Calculations with PBEsol+D3(BJ) in GPAW 26.7.0 are made for one candidate at a time, to find which of 10 crystals that contain carbon has a density of states near the Fermi level of 0.24 states/eV per atom within 0.02 states/eV per atom. The geometries were taken from an earlier relaxation with PBEsol.

The table below gives the mean atomic mass, which is known beforehand for each candidate.

| candidate | structure | mean atomic mass (u) |
|---|---|---|
| In2TeC | R3m | 92.31 |
| LiC | zinc blende | 9.48 |
| Si3GeC2 | I-4m2 | 30.15 |
| Ga2CO | P3m1 | 41.86 |
| MgBC | P-6m2 | 15.71 |
| LiC | WC type | 9.48 |
| SnGeSiC | Pmm2 | 57.86 |
| LiC | rock salt | 9.48 |
| Mg2Ag2CO | R3m | 48.73 |
| MgPbSeC | R3m | 80.62 |

It is known from earlier results for crystals that contain carbon that the density of states near the Fermi level is mostly lower when the mean atomic mass is higher. The search is directed accordingly.

SnGeSiC is calculated first and yields 0.29 states/eV per atom. The result exceeds the target, and a candidate with a higher mean atomic mass is therefore chosen, namely MgPbSeC (80.62 u). It yields 0.25 states/eV per atom. The crystal sought is thus found after two runs.